## Finding a suitable surface energy among films with (11-20) faces that contain iridium

Here the question is which of 8 films with (11-20) faces that contain iridium reaches a surface energy of 2.723 J/m², within 0.040 J/m². The candidates are calculated with PBEsol in VASP, one at a time. For each candidate, the mean nearest-neighbour distance is known from earlier calculations:

| candidate | crystal structure | film | mean nearest-neighbour distance (Å) |
|---|---|---|---|
| IrRuSi4(11-20) | R-3m | 7.6 Å | 2.40 |
| NiPd2IrSi2(11-20) | P3m1 | 5.9 Å | 2.35 |
| PdIr(11-20) | R-3m | 9.5 Å | 2.64 |
| CuIr(11-20) | R-3m | 4.0 Å | 2.50 |
| Al3Ir(11-20) | R-3m | 7.2 Å | 2.57 |
| CoIrSi4(11-20) | R-3m | 5.8 Å | 2.29 |
| IrRu(11-20) | WC type | 6.8 Å | 2.58 |
| PtIr(11-20) | R-3m | 5.5 Å | 2.57 |

The choice is guided by earlier results for films with (11-20) faces that contain iridium. In these, a larger mean nearest-neighbour distance mostly comes with a higher surface energy.

Our first choice is IrRu(11-20), and its surface energy turns out to be 3.704 J/m². This is too high, so a crystal with a smaller mean nearest-neighbour distance comes next: IrRuSi4(11-20), with 2.40 Å. It gives 1.584 J/m². Joining the last two results with a straight line points to a mean nearest-neighbour distance near 2.50 Å. The closest remaining candidate is CuIr(11-20), at 2.50 Å, which yields 2.691 J/m². This crystal therefore meets the target, and the search stops after three runs.